Band gap of GaAlN2 (P-4m2) and the strain along [001] under uniaxial stress required for a given value

Calculations with PBEsol in VASP are carried out at several values of the strain along [001] under uniaxial stress until the band gap of GaAlN2 (P-4m2) lies within 0.005 eV of 2.872 eV. Runs can be performed only at -3, -2, -1 and 0 %.

At 0 %, the starting point, the result is 2.799 eV. The search began at the end of the range. That first value was too low. So the remaining settings all lie on one side. Next comes −1 %, which gives 2.836 eV. A linear estimate from the last two results places the target near −2.0 %. The closest setting that can be used is −2 %, which yields 2.871 eV. The result meets the target within the tolerance, and the search stops here, after three runs.